This search looks for the share of Co replaced by Mn that gives ZnCo3F8 (P2/m) a net spin moment per atom of 1.255 μB, within 0.030 μB. All runs use PBEsol in FLEUR. These calculations start from structures that had already been relaxed with PBE. Runs can only be done at the following settings: 0, 33.3, 66.7 and 100 %.

Starting at 66.7 %, we get 1.083 μB.

That is too low, and from one run we cannot tell which way to go, so the second run is at 33.3 %. It gives 0.917 μB.

Moving the other way, the run at 100 % gives 1.250 μB.

The target of 1.255 μB is met within the tolerance, and the search ends here.